Dependence of the density of ScAl2InN4 (P3m1) on biaxial strain in the (10-10) plane

At which biaxial strain in the (10-10) plane does ScAl2InN4 (P3m1) reach a density of 4.280 g/cm³, within 0.008 g/cm³? This is determined by calculations with PBE in VASP 6.6.1. No runs are provided outside the set -1, 0, +1 and +2 %.

The first run, at -1 %, gives 4.380 g/cm³. Value so far: too high. Physically, stretching a crystal usually lowers its density. The search therefore moves to +1 %, with the result 4.277 g/cm³. The result matches 4.280 g/cm³ within the tolerance. The search ends after two runs.